Finding the strain along [100] under uniaxial stress that gives AlGaIn2SbAs3 (Cm) a set volume per atom

We sought the strain along [100] under uniaxial stress at which the volume per atom of AlGaIn2SbAs3 (Cm) reached 26.53 Å³ to within 0.03 Å³, using PBEsol calculations in GPAW. The search was limited to the settings for which runs were possible, namely -4.5, -3, -1.5 and 0 %.

The first run, at 0 %, gave 26.90 Å³. The result so far was too high. It is known that stretching a crystal usually gives it more volume, so -3 % was chosen next and gave 26.51 Å³. The value was within the tolerance, which ended the search. Between the runs, interpolation gave about -2.85 % for exactly 26.53 Å³.